The aim is to find the pressure at which TiWO5 (I4mm) has a change in volume per atom of -2.174 %, within 0.300 %. The runs were made with PET-MAD-S 1.6+D3(BJ) in UPET. Runs are possible at 3, 6, 9 and 12 GPa, and not at any setting in between.

The first run, at 9 GPa, gives -6.474 %.

This lies below the target. To see which way the value moves, a second run is made at 3 GPa, which gives -2.335 %. The result lies within the tolerance, and the search stops here.